Which of 11 crystals that contain palladium has a density of states near the Fermi level of 0.59 states/eV per atom, within 0.03 states/eV per atom? I calculate the density of states near the Fermi level one candidate at a time with PBEsol in VASP 6.6.1. The table below lists the volume per atom of every candidate, taken from earlier calculations.

| candidate | structure | volume per atom (Å³) |
|---|---|---|
| Co3Pd | Pmmm | 11.58 |
| V2Pd | P4/nmm | 13.51 |
| Fe5Co4Pd | P4/mmm | 11.42 |
| MnFeNiPd | Pmm2 | 12.46 |
| TiPdIr2Si4 | Pm | 14.17 |
| LaPdSb2 | P4/nmm | 24.84 |
| Pd3Sn2Sb2 | Cm | 20.56 |
| MnFe3CoPd3 | P-4m2 | 12.89 |
| HfPd4Ge | P-6m2 | 15.58 |
| InNi3Pd3Sn | Pmm2 | 15.36 |
| CoNi2Pd3 | Amm2 | 12.74 |

Within crystals that contain palladium, earlier results link a larger volume per atom to a lower density of states near the Fermi level in most cases. I let this steer the search. Starting with Fe5Co4Pd, I obtain 0.75 states/eV per atom. The result is above the target. Next is V2Pd, whose volume per atom is larger at 13.51 Å³. It gives 0.88 states/eV per atom. The result of V2Pd moved away from the target, against the rule of thumb, so the volume per atom is not all that counts. Since the value is too high, HfPd4Ge is tried next because of its larger volume per atom of 15.58 Å³. Its result is 0.59 states/eV per atom. It matches the target of 0.59 states/eV per atom, and I stop after three runs.